Using PBE in VASP, we look for the biaxial strain in the (110) plane at which the mean nearest-neighbour distance of AlP (zinc blende) equals 2.365 Å to within 0.003 Å. We can run the calculation at -2.4, -1.2, 0, +1.2 and +2.4 %, and at no other setting.

A first run at 0 % yields 2.384 Å.

The result so far is too high, and stretching a crystal usually moves its atoms apart. On that basis the search continues with -2.4 %, which returns 2.347 Å.

Drawing a straight line through the last two results, we expect the target at about -1.2 %. The nearest setting we can use is -1.2 %, and it gives 2.365 Å.

That is close enough to the target of 2.365 Å, and the search stops after three runs.